There are 12 films with (10-10) faces to choose from. We want one with a surface energy of 0.82 J/m², give or take 0.04 J/m². We calculate one candidate at a time with PBEsol in VASP.

Below is the mean nearest-neighbour distance of each candidate. These numbers are from earlier calculations.

```
candidate       crystal structure    film  mean nearest-neighbour distance (Å)
NiCuSb2(10-10)              P-3m1  10.5 Å                               2.5185
Ag(10-10)                P6_3/mmc   7.4 Å                               2.8297
NiTe(10-10)             NiAs type  13.8 Å                               2.5773
IrSn(10-10)             NiAs type   6.9 Å                               2.6211
Mg(10-10)                     hcp  16.5 Å                               3.1234
PtSn(10-10)             NiAs type  14.3 Å                               2.7020
PtBi(10-10)             NiAs type   3.8 Å                               2.7669
YAuO2(10-10)             P6_3/mmc  15.3 Å                               2.0563
CuScO2(10-10)                R-3m   5.5 Å                               1.8218
MgO(10-10)               wurtzite   8.6 Å                               1.9209
CoNi(10-10)                  R-3m   4.2 Å                               2.3444
MgZnO2(10-10)                R-3m   3.5 Å                               1.9818
```

The choice was guided by earlier results for films with (10-10) faces. In that group, those with a larger mean nearest-neighbour distance mostly have a lower surface energy.

1. For IrSn(10-10), the first candidate, we get 1.34 J/m².
2. Since the result is too high, we look for a larger mean nearest-neighbour distance. Mg(10-10) has 3.1234 Å. Its result is 0.71 J/m².
3. The value is too low, so the next crystal needs a smaller mean nearest-neighbour distance. We try Ag(10-10) (2.8297 Å) and get 1.03 J/m².

At this point no candidate is left to try in the expected range. The search rule and the earlier results put the mean nearest-neighbour distance of the wanted crystal between 2.8297 Å and 3.1234 Å. The closest we found was Mg(10-10), at 0.71 J/m². The search ends without a crystal that fits.